Among 10 crystals that contain germanium, we look for one with a maximum zone-centre phonon frequency without LO shift of 618.18 cm⁻¹ within 20.00 cm⁻¹. AM05 calculations in VASP handle one candidate after the other. From earlier calculations, the mean nearest-neighbour distance of every candidate is known:

| candidate | structure | mean nearest-neighbour distance (Å) |
|---|---|---|
| SiGe | P3m1 | 2.39 |
| Si5Ge3 | Pmm2 | 2.38 |
| GeS | R3m | 2.54 |
| MnRh2Ge | Heusler | 2.59 |
| Mg2Ge | antifluorite | 2.76 |
| CoGe | P2_13 | 2.36 |
| GeN2 | Pa-3 | 1.63 |
| HfPdGe | half-Heusler | 2.62 |
| Al2GeC | P6_3/mmc | 2.24 |
| Si2Ge | Imm2 | 2.37 |

In earlier results, crystals that contain germanium whose mean nearest-neighbour distance is larger mostly show a maximum zone-centre phonon frequency without LO shift that is lower. The choice of candidates relies on this.

The search begins with Mg2Ge, which gives 254.23 cm⁻¹. To raise the value, the next candidate is CoGe, with a smaller mean nearest-neighbour distance of 2.36 Å. It gives 300.73 cm⁻¹. Since the value is too low, we move to a smaller mean nearest-neighbour distance and calculate Al2GeC (2.24 Å), which yields 606.07 cm⁻¹. That matches the target of 618.18 cm⁻¹ within the tolerance, and the search ends after three runs.